Screening crystals that contain indium for a target band gap

Which of 12 crystals that contain indium has a band gap of 1.2 eV, within 0.1 eV? The band gap is calculated with PW91 in ABINIT 10.8.3, one candidate at a time. The crystal structures were relaxed beforehand with PBE.

The mean atomic mass of each candidate is already known:

| candidate | structure | mean atomic mass (u) |
|---|---|---|
| ScInN2 | Cm | 46.95 |
| AlGaIn2Sb4 | P-42m | 101.67 |
| VInC2 | R3m | 47.45 |
| GaIn3O6 | R-3 | 51.02 |
| ScInN2 | P-1 | 46.95 |
| AlGaIn2N4 | P-42m | 47.80 |
| NbInO4 | Cmmm | 45.29 |
| GaInSb2 | P3m1 | 107.02 |
| AlInO3 | R3c | 37.96 |
| InHgAsS3 | Cc | 81.09 |
| AlGa2InO6 | Cm | 37.72 |
| AlGaInP3 | P3m1 | 50.74 |

The choice is guided by earlier results for crystals that contain indium: where the mean atomic mass is higher, the band gap is mostly smaller.

First candidate: AlGa2InO6, giving 2.1 eV. To bring the value down, GaIn3O6 with a higher mean atomic mass (51.02 u) is calculated next: 1.2 eV. This crystal meets the target 1.2 eV within the tolerance and ends the search after two runs.